Among 13 crystals that contain zirconium, we look for one with a density of 9.1 g/cm³, to within 0.3 g/cm³. Candidates are calculated one after another with PET-OMAD-S in UPET. Each candidate comes with its mean atomic mass, which is already known:

| candidate | mean atomic mass (u) |
|---|---|
| CsZr2As2 (I4/mmm) | 93.04 |
| ZrSnSe4 (I-4) | 87.64 |
| ZrTi3O8 (I-42m) | 30.23 |
| ZrPtSi (half-Heusler) | 104.80 |
| ZrTiNb (P-6m2) | 77.33 |
| Zr2Al3Ga3 (P-4m2) | 59.07 |
| Zr2Ru3MoSi3 (Amm2) | 73.98 |
| ZrHf2TaN4 (R-3m) | 85.65 |
| ZrWN (P4/nmm) | 96.36 |
| ZrTaMn (Imma) | 109.04 |
| ZrNbN2 (R-3m) | 53.04 |
| Zr4Al2CN (P-3m1) | 55.61 |
| ZrBeSi (P6_3/mmc) | 42.77 |

Earlier results for crystals that contain zirconium show that those with a higher mean atomic mass mostly have a higher density. This guides the choice of the next candidate.

Starting with Zr2Al3Ga3, the density comes out as 5.9 g/cm³. The value falls short of the target. A crystal with a higher mean atomic mass is next, ZrSnSe4 with 87.64 u, and it gives 4.8 g/cm³. For ZrSnSe4, the result lies further from the target than before. This shows that the mean atomic mass does not determine everything. Since the result falls short of the target, the search turns to ZrTaMn, whose mean atomic mass is higher, at 109.04 u. Its result is 10.8 g/cm³. A straight line through the last two results puts the target at a mean atomic mass of about 102.98 u. Of the remaining candidates, ZrPtSi comes nearest, at 104.80 u, and gives 9.3 g/cm³. This is the crystal sought. It was found after four runs.